### How the share of P replaced by Sb can be chosen to give ZnSnP2 (I-42d) a set lattice parameter c

Using LDA in CP2K, we search for the share of P replaced by Sb at which the lattice parameter c of ZnSnP2 (I-42d) equals 11.16 Å to within 0.07 Å. The only settings at which we can run the calculation are 0, 25, 50, 75 and 100 %.

The first run, at 25 %, gives 11.46 Å. The value is above the target, but from one run alone we cannot tell in which direction to go. A second run at 75 % gives 12.11 Å. If we draw a straight line through the last two results, it meets the target at roughly 2 %. We therefore run at 0 %, the closest setting available, and obtain 11.16 Å. Since this is within the tolerance of the target, the search ends at this point.

The table below collects all of the runs just described, listed in the order in which they were carried out.

| share replaced (%) | c (Å) |
|---|---|
| 25 | 11.46 |
| 75 | 12.11 |
| 0 | 11.16 |